From 12 crystals of two elements, a crystal with a minimum direct gap of 7.3 eV, within 0.2 eV, was sought. Each candidate was calculated individually with HSE06+D3(BJ)-ATM in the unnamed plane-wave code. Before the properties were calculated, each structure had been relaxed at the PBEsol level.

The table below lists the mean atomic mass, known in advance for each candidate.

| candidate | structure | mean atomic mass (u) |
|---|---|---|
| In2O3 | Pbcn | 55.53 |
| Y2O3 | Pbcn | 45.16 |
| Sc2O3 | Pbcn | 27.58 |
| SiO2 | C222_1 | 20.03 |
| ZnO | wurtzite | 40.69 |
| Ga2O3 | Pbcn | 37.49 |
| SrCl2 | fluorite | 52.84 |
| PtP2 | Pa-3 | 85.68 |
| Al2O3 | Pbcn | 20.39 |
| AlN | wurtzite | 20.49 |
| PtAs2 | Pa-3 | 114.97 |
| MgO | wurtzite | 20.15 |

Candidates were selected using the trend found earlier for crystals of two elements: a higher mean atomic mass mostly came with a smaller minimum direct gap.

A first calculation for Sc2O3 yielded a minimum direct gap of 5.5 eV.

The result was too low, so a crystal with a lower mean atomic mass was chosen next: SiO2, with a mean atomic mass of 20.03 u. It gave 7.4 eV.

With this result, the crystal that was looked for had been found.